The aim is the strain along [100] under uniaxial stress at which Cs2Sn4Br5Cl5 (Cm) has a band gap of 2.980 eV (tolerance 0.007 eV). Runs were done with PBE in VASP. Only -2.4, -1.2, 0, +1.2 and +2.4 % can be run, and nothing in between.

At -2.4 % the result is 2.873 eV. Too low at the extreme setting means the remaining settings are all on one side. The next run uses -1.2 % and returns 2.916 eV. Right direction, too short. Going further, to 0 %, gives 2.953 eV. From a linear estimate the target lies at about +0.9 %, so next is +1.2 %, the closest available. It gives 2.983 eV. The target was 2.980 eV, and this result is within the tolerance, which ends the search.